### Memo: strain along [100] under uniaxial stress needed to reach a target mean nearest-neighbour distance for WMoSe2S2 (Pm)

The task is to locate the strain along [100] under uniaxial stress at which WMoSe2S2 (Pm) reaches a mean nearest-neighbour distance of 2.4667 Å, with a tolerance of 0.0008 Å. Calculations were done with GFN1-xTB in tblite 0.8.0. Runs are available only at 0, +1.5, +3 and +4.5 %.

Starting at +3 % yields 2.4733 Å.

Current result: too high. It is known that stretching a crystal usually moves its atoms apart. That points to 0 %, which gives 2.4649 Å.

Since the results at 0 % and +3 % bracket the target, the next run is at +1.5 %, which lies between them. Result: 2.4691 Å.

For the neighbouring settings 0 % and +1.5 %, the results sit on either side of 2.4667 Å, but neither lies within tolerance. The search closes here without a match. Nearest is 0 % at 2.4649 Å, and linear interpolation suggests about +0.6 %.